# Strain along [100] under uniaxial stress needed to reach a target band gap in CuAgS (Cmcm)

We look for the strain along [100] under uniaxial stress at which the band gap of CuAgS (Cmcm) equals 0.687 eV, allowing a tolerance of 0.030 eV. The answer comes from calculations with r2SCAN in VASP. Calculations are available only at the following settings: -2.4, -1.2, 0, +1.2 and +2.4 %.

The search starts at -2.4 %, and the value there is 0.154 eV. Run one used an extreme setting and fell short of the target. With only one direction left to try, -1.2 % came next and gave 0.297 eV. The last two results, joined by a straight line, reach the target at about +2.1 %. Taking the nearest available setting, +2.4 %, gives 0.708 eV. This meets the target within the tolerance, and the search stops after three runs.

The following table gathers the runs from the text above, kept in the order in which they were done.

```
strain (%)  band gap (eV)
-2.4                0.154
-1.2                0.297
2.4                 0.708
```